At which biaxial strain in the plane normal to [111] does MgO (rock salt) have a shortest interatomic distance of 2.137 Å? Tolerance 0.002 Å. Runs use PBEsol in the unnamed plane-wave code. The available settings are -1.03, 0, +0.76 and +2.47 %. Nothing in between can be run.

First run at 0 %: 2.107 Å. +0.76 % is next, because stretching a crystal usually moves its atoms apart and the value so far is too low. It gives 2.116 Å. By a straight line through the last two points, the target lies at about +2.53 %. The run at +2.47 %, the closest setting available, gives 2.136 Å. That is within the tolerance. We stop here.